Films with (010) faces that contain oxygen: locating a target electron affinity

The target is an electron affinity of 1.83 eV, within 0.10 eV, among 13 films with (010) faces that contain oxygen. Each candidate is calculated in turn with LDA, using SIESTA. All structures were first relaxed with PBEsol.

Earlier calculations give the band gap of each candidate, as listed below.

| candidate | crystal structure | film | band gap (eV) |
|---|---|---|---|
| SiGeN2O(010) | Cc | 5.6 Å | 2.06 |
| Na2SO4(010) | Fddd | 4.9 Å | 4.61 |
| MgZn3O4(010) | Cm | 4.9 Å | 2.06 |
| HfZn2SnO6(010) | P2_1/c | 8.0 Å | 2.01 |
| Ge2N2O(010) | Cmc2_1 | 5.8 Å | 1.52 |
| HfSnO4(010) | Cmmm | 6.8 Å | 2.49 |
| HfO2(010) | P2_1/c | 10.3 Å | 2.20 |
| NbVO5(010) | Cm | 9.3 Å | 1.58 |
| Mg5ZnO6(010) | Cmmm | 6.3 Å | 2.63 |
| YTaO4(010) | P2/c | 10.8 Å | 4.01 |
| HfTiO4(010) | Pc | 9.9 Å | 2.97 |
| SiO2(010) | Cc | 4.4 Å | 5.53 |
| Li4TaAlO6(010) | Amm2 | 5.2 Å | 3.05 |

Within films with (010) faces that contain oxygen, earlier results link a larger band gap to a smaller electron affinity in most cases, which guides the choice of candidates. Starting with NbVO5(010) gives 5.31 eV. Since the result exceeds the target, Na2SO4(010) follows, its band gap being larger at 4.61 eV. The result is 1.88 eV. That value meets the target of 1.83 eV, so this crystal is the one looked for.